# A target minimum direct gap among crystals of space group R3m

I have 11 crystals of space group R3m to choose from and want one with a minimum direct gap of 1.101 eV, within 0.100 eV. The minimum direct gap is calculated with revPBE in Quantum ESPRESSO, candidate by candidate. Before these calculations, I relaxed the crystal structures with PBE. The mean atomic mass of each candidate is already known and is listed below.

| candidate | mean atomic mass (u) |
|---|---|
| AlBN2 | 16.5 |
| LuSc3AlN5 | 40.7 |
| Y2ZnO4 | 43.9 |
| CdPbS2 | 95.9 |
| HgPbS2 | 118.0 |
| SnPbTeS | 121.4 |
| CsGeBr3 | 89.1 |
| Al2O3 | 20.4 |
| MgAl2O4 | 20.3 |
| InGaZnO4 | 44.8 |
| Si4SnC5 | 29.1 |

Among crystals of space group R3m, a higher mean atomic mass mostly goes with a smaller minimum direct gap, as earlier results show. This tells me which candidate to try.

I begin the search with SnPbTeS and obtain a minimum direct gap of 0.304 eV. To bring the value up, I go to a crystal with a lower mean atomic mass: CdPbS2 (95.9 u). It gives 1.610 eV. From the last two results, a straight line suggests a mean atomic mass near 105.8 u. I take HgPbS2, the nearest of those left at 118.0 u, and obtain 0.508 eV. After three runs, I end the search here. Going by the results so far and the rule I used to choose candidates, the crystal I am looking for should have a mean atomic mass between 95.9 u and 118.0 u. None of the crystals I have not yet tried falls in that range. The closest I came was CdPbS2, with 1.610 eV.